In this example we search 9 crystals that contain tin for one with a maximum zone-centre phonon frequency without LO shift of 405 cm⁻¹, within 10 cm⁻¹. Each candidate's maximum zone-centre phonon frequency without LO shift is calculated in turn with rVV10 in the unnamed code. Here is the volume per atom of each candidate, as found in earlier calculations.

| candidate | volume per atom (Å³) |
|---|---|
| MoSnS4 (P2/m) | 21.5 |
| NbMo2SnS8 (P-6m2) | 20.0 |
| Sn2TeSeS2 (P3m1) | 27.2 |
| WSnSe2S2 (P3m1) | 22.4 |
| Ge3SnTe2Se2 (Pm) | 28.5 |
| ZnSn3O4 (P4mm) | 18.1 |
| GeSnS2 (Pmc2_1) | 24.0 |
| SnPbTeSe (R3m) | 32.1 |
| SnSb2Te2Se2 (R3m) | 31.4 |

Among crystals that contain tin, a larger volume per atom has mostly gone with a lower maximum zone-centre phonon frequency without LO shift in earlier results, and this helps us decide what to try next.

We start with SnPbTeSe, whose maximum zone-centre phonon frequency without LO shift comes out as 120 cm⁻¹. That falls short of the target, so we choose a candidate with a smaller volume per atom, namely NbMo2SnS8 at 20.0 Å³. The calculation gives 412 cm⁻¹. That falls within the tolerance, so the search among the crystals is complete.